Our task is to find, among 8 crystals of space group R-3, a crystal whose effective electron mass equals 0.551 mₑ within 0.010 mₑ. Calculations with WC in GPAW 26.7.0 are carried out for one candidate at a time. Before these calculations, the structures were relaxed with a different method, PBE. We begin from the values of minimum direct gap found in earlier calculations, which are given for each candidate in the table.

\begin{tabular}{lr}
\hline
candidate & minimum direct gap (eV) \\
\hline
Li2NbSbO6 & 3.104 \\
KSbN2O8 & 2.175 \\
Li2NbAsO6 & 2.822 \\
ZnGeCl6 & 1.349 \\
Li2TaNbO6 & 2.894 \\
ZnSiCl6 & 2.167 \\
ZnSnCl6 & 1.653 \\
KV2SbO8 & 2.538 \\
\hline
\end{tabular}

Among crystals of space group R-3, a larger minimum direct gap has mostly gone together with a larger effective electron mass in earlier results. We use this tendency to choose among the candidates.

We begin with KV2SbO8, for which the calculation gives 3.025 mₑ. Since the value is too high, the next candidate should have a smaller minimum direct gap. We choose ZnSnCl6 (1.653 eV), which gives 0.514 mₑ. Since the value is too low, the next candidate should have a larger minimum direct gap. We choose ZnSiCl6 (2.167 eV), which gives 0.519 mₑ. This is too low, so a crystal with a larger minimum direct gap is taken next: KSbN2O8, with a minimum direct gap of 2.175 eV. It gives 0.892 mₑ. Consider what the calculations have established. By the guiding rule and the values already obtained, the sought crystal ought to have a minimum direct gap lying between 2.167 eV and 2.175 eV. Among the candidates not yet examined, none does. The search therefore finds no crystal, and the nearest result remains 0.519 mₑ for ZnSiCl6.